## Which strain along [100] under uniaxial stress gives In8As3P5 (Pm) the volume per atom I want

To find the strain along [100] under uniaxial stress at which the volume per atom of In8As3P5 (Pm) comes to 26.524 Å³, give or take 0.020 Å³, I did a series of PET-OMAD-S runs in UPET. The only settings available for runs are 0, +0.8, +1.6 and +2.4 %.

I started at 0 %, which gives 26.427 Å³. The result so far is too low. Since stretching a crystal usually gives it more volume, I moved to +0.8 %, which gives 26.536 Å³. This lies within the tolerance, which ends the search after two runs.